The aim here is to find the biaxial strain in the (001) plane at which LuS (rock salt) has a Fermi velocity of 9.65 ×10⁵ m/s, within 0.02 ×10⁵ m/s, using WC calculations in SIESTA. Calculations can be carried out only at -0.75, 0, +0.75 and +1.5 %, so any answer is restricted to these settings.

The first run, at 0 %, gives 9.83 ×10⁵ m/s. Too high. A single run cannot indicate the direction of change, so we try +1.5 % next, which gives 9.51 ×10⁵ m/s. Drawing a straight line through the two most recent points suggests about +0.84 %. The closest setting that can be used is +0.75 %, yielding 9.65 ×10⁵ m/s. That is within the tolerance of the target value, and no further runs are needed.

For reference, the runs are tabulated below in the sequence in which they were made.

```
strain (%),mean Fermi velocity (×10⁵ m/s)
0,9.83
1.5,9.51
0.75,9.65
```